We have 11 crystals of space group P4/nmm and want the one whose maximum zone-centre phonon frequency without LO shift is 280.23 cm⁻¹, give or take 10.00 cm⁻¹. Each candidate is calculated separately with MACE-MPA-0 in MACE.

From earlier calculations we already know the mean nearest-neighbour distance of each candidate:

```
candidate   mean nearest-neighbour distance (Å)
MnCdBi2                                  3.0595
CeClO                                    2.6147
CoPd2IrGe2                               2.4234
Cu2Ag3                                   2.7173
ZnCuO2                                   1.9743
BaMgPCl                                  2.6689
TaNbN                                    2.1884
Pd2IrRuGe2                               2.4467
ScCuP2                                   2.5185
NbAu                                     2.8704
LaNiIrAs2                                2.6266
```

What helps in picking candidates is that, for crystals of space group P4/nmm, earlier results mostly pair a larger mean nearest-neighbour distance with a lower maximum zone-centre phonon frequency without LO shift.

The first candidate is Pd2IrRuGe2, and its maximum zone-centre phonon frequency without LO shift comes out at 244.62 cm⁻¹.

To bring the value up, the next candidate needs a smaller mean nearest-neighbour distance. That is CoPd2IrGe2, with 2.4234 Å, which gives 272.17 cm⁻¹.

So this crystal is the one, found after two runs.